**Which of the films with (110) faces reaches a target minimum direct gap**

Which of 10 films with (110) faces has a minimum direct gap of 2.15 eV, within 0.20 eV? We calculate the minimum direct gap candidate by candidate with r2SCAN in the unnamed plane-wave code. The table below lists the mean nearest-neighbour distance of each candidate from earlier calculations.

| candidate | crystal structure | film | mean nearest-neighbour distance (Å) |
|---|---|---|---|
| HfO2(110) | P2_1/c | 3.6 Å | 1.98 |
| WSnO4(110) | I4_1md | 4.8 Å | 1.83 |
| ZnCdO2(110) | P4/mmm | 4.6 Å | 2.14 |
| In2GeTe(110) | I-42d | 6.8 Å | 2.71 |
| Li2ClF(110) | P4/mmm | 21.2 Å | 2.11 |
| Cd2SeS(110) | P4/mmm | 5.5 Å | 2.68 |
| HfCu2Se3(110) | C2/m | 7.5 Å | 2.38 |
| Mg5Zn2O7(110) | – | 10 Å, Zn at the surface | 2.06 |
| LaTaO4(110) | Cmc2_1 | 3.8 Å | 1.96 |
| BiAsSe(110) | Pnma | 7.0 Å | 2.60 |

Among films with (110) faces, a larger mean nearest-neighbour distance has mostly gone together with a smaller minimum direct gap in earlier results, and the search makes use of this. Candidate one is BiAsSe(110), which yields 0.51 eV. Since the result is too low, we go to a smaller mean nearest-neighbour distance: HfCu2Se3(110), at 2.38 Å, gives 1.32 eV. A straight line through the last two results puts the target at a mean nearest-neighbour distance of about 2.15 Å. Among the remaining candidates ZnCdO2(110) comes nearest (2.14 Å), and it gives 2.11 eV. With its value inside the tolerance around the target of 2.15 eV, this crystal completes the search after three runs.